**Choosing the share of Rb replaced by Li that gives RbI (rock salt) a wanted lattice parameter a**

The question is at which share of Rb replaced by Li the lattice parameter a of RbI (rock salt) reaches 6.84 Å, within 0.07 Å. Calculations with PBEsol in Quantum ESPRESSO answer it. We can run calculations at the following settings only: 0, 25, 50, 75 and 100 %.

We begin with a run at 75 %. This gives 6.46 Å.
The result is below the target. A single run gives no direction. So a second run follows at 25 %, and it gives 7.08 Å.
The last two runs define a straight line. That line meets the target at about 44 %. The next run is at the nearest available setting, 50 %, and gives 6.82 Å.
That meets the target of 6.84 Å. No further runs are needed.

All runs from this section appear in the table below. They are given in the order in which they were made.

| share replaced (%) | a (Å) |
|---|---|
| 75 | 6.46 |
| 25 | 7.08 |
| 50 | 6.82 |